To find the pressure at which the lattice parameter b of HfTi3Se8 (C2/m) comes to 7.232 Å (within 0.003 Å), I ran r2SCAN calculations in VASP 6.6.1. Runs were only possible at 0, 0.5, 1, 1.5 and 2 GPa, so the answer is limited to those points.

Starting at 0 GPa, the result is 7.267 Å. Here the physics helps: pressure usually shortens the lattice parameters. With the current value too high, the search moves to 1 GPa, giving 7.231 Å. Close enough: the result is within tolerance, and two runs were needed in total.